# Thickness of a film with (100) faces and the band gap of LaAgSO (P4/nmm)

At which thickness of a film with (100) faces does the band gap of LaAgSO (P4/nmm) come to 1.438 eV, within 0.020 eV? The question is addressed by calculations with PBE, carried out in the unnamed plane-wave code. Because the runs were restricted to 4.1, 8.2, 12.3 and 16.4 Å, intermediate settings are not considered here.

Starting at 12.3 Å, the calculation returns 1.137 eV. A second run at 8.2 Å serves to find the direction, as the first value is too low. This run yields 1.372 eV. Further along in the same direction, at 4.1 Å, the calculation gives 1.430 eV, as the previous step was too short. With this value inside the tolerance, no further runs are needed.

A complete record of the runs, in the order they were made, is given below.

```
thickness (Å)	band gap (eV)
12.3	1.137
8.2	1.372
4.1	1.430
```